The question: which of 12 crystals of space group P2_1/m has a formation energy of -0.71 eV/atom, within 0.04 eV/atom? The formation energy is calculated with rev-vdW-DF2 in VASP, for one candidate at a time. From earlier calculations we have the volume per atom of all candidates. The table lists them.

| candidate | volume per atom (Å³) |
|---|---|
| Hg2SeS | 26.055 |
| GeSnTeSe | 28.135 |
| ZrPtSe4 | 23.575 |
| ReMoSe4 | 20.817 |
| Pt2Se3S | 20.024 |
| MoTe2 | 25.489 |
| HfPtSe4 | 23.661 |
| Ge3SO6 | 14.008 |
| Ge4TeSe3 | 24.666 |
| Pb3SeO6 | 17.384 |
| Ti2Te3Se | 25.774 |
| ReWS4 | 18.311 |

Earlier work on crystals of space group P2_1/m helps here. In those crystals, the formation energy mostly rises as the volume per atom rises. So we pick candidates accordingly.

We begin with Ge4TeSe3. It gives -0.19 eV/atom.

Too high. The next candidate should have a smaller volume per atom. We take ReWS4 (18.311 Å³), which gives -0.69 eV/atom.

That matches -0.71 eV/atom. The search ends after two runs.